The minimum direct gap of AgGaS2 (I-42d) depends on the thickness of a film with (110) faces. Target: 3.45 eV, tolerance 0.04 eV. Each run is a PBE0@PBE calculation in GPAW 26.7.0. The crystal structures were relaxed beforehand with PBE. The run grid is fixed at 4.1, 6.1, 8.2 and 10.2 Å. Points between these settings cannot be run.

First run, at 6.1 Å: 3.74 eV. That is too high. One run does not show which way to go, so a second run is made at 4.1 Å. It gives 4.49 eV. That step moved away from the target. A run on the other side, at 8.2 Å, gives 3.54 eV. Still short of the target. We continue in the same direction to 10.2 Å and get 3.44 eV. The result is close enough to 3.45 eV. The search ends here, after four runs.